# Finding the thickness of a film with (100) faces that gives GaAlN2 (P-4m2) its wanted minimum direct gap

This search targets a minimum direct gap of 2.733 eV, within 0.020 eV, for GaAlN2 (P-4m2). The variable is the thickness of a film with (100) faces, and r2SCAN calculations in the unnamed plane-wave code supply each value. Runs are available at 4.7, 7.9, 11 and 14.1 Å and at no other settings.

Starting at 4.7 Å, we find 1.944 eV. With the first run at the edge of the range and its value too low, every remaining candidate lies on one side. The search turns to 11 Å and obtains 2.689 eV. We continue in the same direction to 14.1 Å, since the last step did not go far enough. It gives 2.740 eV. This meets the target of 2.733 eV within the tolerance, so no further runs are needed.

The following table collects each run in turn, from first to last.

```
thickness (Å)	minimum direct gap (eV)
4.7	1.944
11	2.689
14.1	2.740
```